Screening crystals that contain zinc for a wanted density

For a set of 12 crystals that contain zinc, the task is to find one with a density of 6.458 g/cm³, within 0.100 g/cm³. Candidates are calculated one by one with LDA in CP2K 2026.2.

The mean atomic mass is already known for each candidate and is listed in the table below.

| candidate | structure | mean atomic mass (u) |
|---|---|---|
| ZnSnO2 | P4mm | 54.02 |
| Zn4Pb4SeS7 | Cm | 87.11 |
| Mg2Zn2CdSe5 | I-4m2 | 68.66 |
| ZnSi2GeN4 | I-4 | 31.28 |
| MgZn2CdO4 | C2 | 41.43 |
| ZnCd2HgSe4 | Pm | 100.83 |
| Zn4SnTe4Se | R3m | 96.96 |
| HgZnTe2 | P6_3mc | 130.29 |
| Zn4TeSe3 | Cm | 78.25 |
| KZnSb | P6_3mc | 75.41 |
| HgZnTe2 | P3m1 | 130.29 |
| ZnCdTe2 | P3m1 | 108.25 |

The next candidate was chosen using a trend from earlier results for crystals that contain zinc: a higher mean atomic mass mostly goes with a higher density. For the first candidate, Zn4Pb4SeS7, the result is 6.345 g/cm³. The result is below the target, so we choose a crystal with a higher mean atomic mass, namely Zn4SnTe4Se (96.96 u). It gives 6.541 g/cm³. The search stopped here, since this crystal gives the required value within the tolerance.